For Ga5InN6 (Pm), I searched for the share of Ga replaced by Al that gives a lattice parameter b of 3.1959 Å within 0.0030 Å, using calculations with PET-MAD-S 1.6 in UPET. Only 0, 40, 60, 80 and 100 % could be used as settings in my runs.

My first run, at 60 %, gave 3.1867 Å.

The value was below the target, but with only one run I did not know in which direction to change the setting. I therefore tried 80 % next and got 3.1723 Å.

A straight line through the last two runs reaches the target at about 47 %. The nearest setting I could use was 40 %, and it gave 3.2014 Å.

My search ended without a suitable setting. The target of 3.1959 Å falls between the results of 40 % and 60 %, and since these are neighbours, there is nothing in between to try. The closest result is 3.2014 Å, for 40 %. Interpolating linearly, I would expect the target at about 47 %.